One candidate at a time, the band gap of 13 films with (010) faces that contain nitrogen is calculated with r2SCAN in VASP 6.6.1 until one comes to 1.78 eV within 0.09 eV. Below is the mean nearest-neighbour distance of each candidate, taken from earlier calculations.

| candidate | crystal structure | film | mean nearest-neighbour distance (Å) |
|---|---|---|---|
| CaCd2C3N6(010) | C2/m | 16.0 Å | 1.509 |
| Al2GaInN4(010) | Cm | 8.1 Å | 1.888 |
| NaNO2(010) | Imm2 | 13.5 Å | 1.541 |
| GeSnN2(010) | Ima2 | 7.7 Å | 1.904 |
| Sc3AlInN5(010) | Imm2 | 9.0 Å | 2.163 |
| HfTiN2(010) | Pmmn | 4.4 Å | 2.128 |
| ZrHf4N5(010) | Immm | 6.8 Å | 2.195 |
| Ti2NbCN2(010) | Imm2 | 8.6 Å | 2.056 |
| Al3InN4(010) | Cm | 6.4 Å | 1.856 |
| ZrHfN2(010) | Pmmn | 4.5 Å | 2.186 |
| Ga3AlN4(010) | Cm | 4.7 Å | 1.853 |
| HfTiN(010) | Cmmm | 14.9 Å | 2.128 |
| Zr2HfN3(010) | Immm | 6.8 Å | 2.212 |

Earlier results suggest that, within films with (010) faces that contain nitrogen, the band gap is mostly smaller where the mean nearest-neighbour distance is larger. This informs the next choice.

The first candidate is HfTiN(010), with a band gap of 0.00 eV. As the value is below the target, Ga3AlN4(010) is chosen next for its smaller mean nearest-neighbour distance of 1.853 Å. It yields 1.80 eV. This crystal is the one sought, and the search ends.